**Selecting from crystals of space group P3m1 for a required minimum direct gap**

We look for a crystal with a minimum direct gap of 1.293 eV, give or take 0.070 eV, among 9 crystals of space group P3m1. Each candidate is calculated in turn with AM05 in ABINIT. Before these calculations, the structures were relaxed with a different method, r2SCAN.

The mean atomic mass is known beforehand for all candidates and is given in the following table.

```
candidate    mean atomic mass (u)
ZrSiC2                      35.83
ZrHfTiO6                    45.95
AlIn5As2P4                  72.90
Al2Ga3InP6                  46.98
HfSiC2                      57.65
Al5InSb4As2                 73.88
Al2Ga3InAs6                 68.96
TiSiC2                      24.99
ZrHfSnO6                    53.82
```

In crystals of space group P3m1, as earlier results show, the minimum direct gap mostly decreases as the mean atomic mass becomes higher. This served as our guide in the search. We start with ZrHfTiO6, which gives 2.029 eV. Since the value is too high, the next choice is HfSiC2, with a higher mean atomic mass of 57.65 u. Its result is 1.335 eV. This is the crystal we were looking for, so the search ends here.